Among 14 crystals of space group P4/mmm, one with a maximum zone-centre phonon frequency without LO shift of 705.5 cm⁻¹, within 30.0 cm⁻¹, is sought. The maximum zone-centre phonon frequency without LO shift is calculated for one candidate at a time at the LDA level with VASP 6.6.1. The mean nearest-neighbour distance of each candidate, as known from earlier calculations, is listed in the following table.

| candidate | mean nearest-neighbour distance (Å) |
|---|---|
| Mg2ZrSnO6 | 2.1572 |
| TaAlPb2O6 | 2.0654 |
| NbAlRu2 | 2.6262 |
| TiTaCo6 | 2.4740 |
| SrVSeO2 | 2.2101 |
| ZrHfPb2O6 | 2.2117 |
| NbAlCo2 | 2.4757 |
| Al2AsN | 2.3456 |
| CsPbHBr2 | 2.7994 |
| Sr2ZrSnO6 | 2.1929 |
| NiW | 2.6122 |
| LiGaO2 | 1.8922 |
| Ca2ZrSnO6 | 2.1727 |
| Ba2HfPbO6 | 2.2377 |

The choice of candidates is guided by earlier results for crystals of space group P4/mmm, in which those with a larger mean nearest-neighbour distance mostly show a lower maximum zone-centre phonon frequency without LO shift.

Ca2ZrSnO6 is calculated first and gives 873.1 cm⁻¹.

The value exceeds the target, so a candidate with a larger mean nearest-neighbour distance is chosen. For Al2AsN (2.3456 Å), 499.6 cm⁻¹ is obtained.

Linear estimation based on the last two results indicates a mean nearest-neighbour distance of roughly 2.2503 Å. The candidate nearest to this, Ba2HfPbO6 at 2.2377 Å, results in 732.6 cm⁻¹.

This result is within the tolerance, so this crystal was identified as the one sought.